Finding the biaxial strain in the (0001) plane that gives ZnCdSeS (P3m1) a target density

Question: at which biaxial strain in the (0001) plane does the density of ZnCdSeS (P3m1) reach 4.957 g/cm³, within 0.008 g/cm³? Calculations with Stillinger-Weber in LAMMPS 22 Jul 2025 answer it. The only available settings are -0.75, 0, +0.75 and +1.5 %.

A first run at 0 % yields 5.057 g/cm³.
The value so far is too high. Since stretching a crystal usually lowers its density, the next run uses +0.75 %, which gives 5.006 g/cm³.
The linear estimate from the last two runs is about +1.47 %, so the next run is at +1.5 %, the nearest setting: 4.956 g/cm³.
The result is within tolerance, which ends the search after three runs.